## Screening crystals that contain zirconium for a target density of states near the Fermi level

Candidates from 11 crystals that contain zirconium are calculated one by one with PBEsol in the unnamed code until one has a density of states near the Fermi level of 1.5 states/eV per atom within 0.1 states/eV per atom.

The table lists the volume per atom of each candidate from previous calculations.

| candidate | volume per atom (Å³) |
|---|---|
| ZrH2 (I4/mmm) | 8.9 |
| ZrAs (R3m) | 19.9 |
| ScZr3 (Cu3Au type) | 22.3 |
| ZrCl2 (fluorite) | 20.0 |
| ZrHf3N4 (P-6m2) | 11.5 |
| Zr2Ni (I4/mcm) | 17.7 |
| ZrHfN (Pmn2_1) | 15.4 |
| ZrMo3CN3 (Amm2) | 10.4 |
| ZrCoGe2 (P4/nmm) | 15.6 |
| ZrTaNbRu3 (P4mm) | 16.0 |
| ZrMo3N4 (P-6m2) | 10.3 |

Since earlier results for crystals that contain zirconium show that a larger volume per atom mostly goes with a higher density of states near the Fermi level, the choice follows this trend. The first candidate, ZrH2, gives 0.2 states/eV per atom. This is too low, so a crystal with a larger volume per atom follows: ZrAs (19.9 Å³), which gives 0.3 states/eV per atom. Since the result is too low, we turn to a larger volume per atom and take ScZr3 (22.3 Å³). It gives 1.5 states/eV per atom. This crystal matches the target of 1.5 states/eV per atom within tolerance and is the one sought, found after three runs.